At which pressure does Ge (diamond) attain a band gap of 0.615 eV (tolerance 0.010 eV)? This is addressed with r2SCAN calculations performed in VASP. Calculations are available only at the following settings: 0, 2, 4 and 8 GPa.

At 0 GPa, the initial calculation yields 0.372 eV. With the first result, obtained at the end of the range, lying below the target, the remaining candidates all lie on one side. 2 GPa follows and yields 0.529 eV. Taking the last two results as linear gives about 3.1 GPa for the target. The nearest available setting is 4 GPa, with 0.608 eV. As this is within tolerance of the target value, no further runs are needed.